We are looking for a crystal among 9 crystals of space group Amm2 whose mean nearest-neighbour distance is 2.54 Å, to within 0.03 Å. Each candidate is calculated with r2SCAN in VASP, one after the other. The mean atomic mass is already known for each candidate and is listed in the table below.

| candidate | mean atomic mass (u) |
|---|---|
| ZrHf3Si8 | 71 |
| ZrHfTi6N8 | 42 |
| GeSiO3 | 30 |
| Ta3VSe10 | 99 |
| GaCu4Ag2Sn | 82 |
| HfTa3Si8 | 79 |
| AlGaB2N4 | 22 |
| TaMoSi2Ge2 | 80 |
| Hf3Nb5C2N6 | 69 |

Among crystals of space group Amm2, a higher mean atomic mass has mostly gone together with a larger mean nearest-neighbour distance in earlier results. That trend helps decide which candidate to try next.

We started with TaMoSi2Ge2, which gives 2.68 Å. The target lies lower, so we went to a crystal with a lower mean atomic mass: ZrHf3Si8, at 71 u, which gives 2.56 Å. This crystal meets the target within the tolerance, so no further candidates were needed after two runs.